Search over pressure for a wanted mean nearest-neighbour distance of ZrTi2TaSi4 (Pmmm)

Using Quantum ESPRESSO 7.5 with PBEsol, the search determines the pressure at which the mean nearest-neighbour distance of ZrTi2TaSi4 (Pmmm) equals 2.5901 Å, within a tolerance of 0.0010 Å. No runs can be made between the listed settings, which are 0, 2, 4, 6 and 8 GPa.

At 0 GPa, the starting point, the result is 2.6105 Å. It is known that pressure usually brings the atoms closer together. With the value so far too high, the workflow continues on the side this indicates and calculates 2 GPa, which yields 2.6033 Å. The linear estimate from the last two runs is about 5.7 GPa. Taking the nearest available setting, 6 GPa, the calculation gives 2.5905 Å. This meets the target within the allowed tolerance, and the search ends with three runs in total.